The question is which of 15 crystals of space group P4/mmm reaches a Debye temperature of 160 K, within 20 K. Candidates are calculated one after another using r2SCAN in GPAW 26.7.0. From earlier calculations, mean nearest-neighbour distance for each candidate is as follows.

| candidate | mean nearest-neighbour distance (Å) |
|---|---|
| HfTaC2 | 2.2684 |
| CaSnPb2 | 3.4339 |
| RbTlH2 | 2.9825 |
| NbCu | 2.7516 |
| NbCoRu2 | 2.6824 |
| HfTaGe2 | 2.6537 |
| NbRu | 2.7460 |
| ScInN2 | 2.2856 |
| TaNbSi2 | 2.5676 |
| CoRu2W | 2.6522 |
| TaCu | 2.7502 |
| HfIr | 2.8399 |
| HfTaSi2 | 2.6136 |
| GeSnSe2 | 2.9120 |
| GeSnS2 | 2.8041 |

Among crystals of space group P4/mmm, a larger mean nearest-neighbour distance has mostly gone with a lower Debye temperature in earlier results, so that guides which candidate to try.

First candidate: TaCu, with a Debye temperature of 277 K. That is too high, so the next candidate should have a larger mean nearest-neighbour distance: GeSnSe2, with 2.9120 Å, which gives 288 K. The result for GeSnSe2 moved away from the target, against the rule of thumb, so the mean nearest-neighbour distance is not all that counts. The search goes on. Since the value is too high, RbTlH2 is tried next for its larger mean nearest-neighbour distance of 2.9825 Å. It gives 159 K. The search ends here, with this crystal as the answer.